I searched for the biaxial strain in the (001) plane that gave FeS2 (Pnnm) a minimum direct gap of 0.819 eV within 0.020 eV, calculating each setting with WC in FLEUR MaX-R8.1. Before these runs, the structures had already been relaxed with PBE. Only the settings -1.5, 0, +1.5 and +3 % were available for runs, so I could not check anything in between.

At +1.5 %, the first result was 0.980 eV. The value was above the target, but a single run gave no direction, so I tried −1.5 % as well. That gave 1.281 eV. A linear estimate from the previous two points gave about +3.1 %. I ran the nearest available setting, +3 %, which gave 0.831 eV. Since that was close enough to 0.819 eV, no further runs were needed.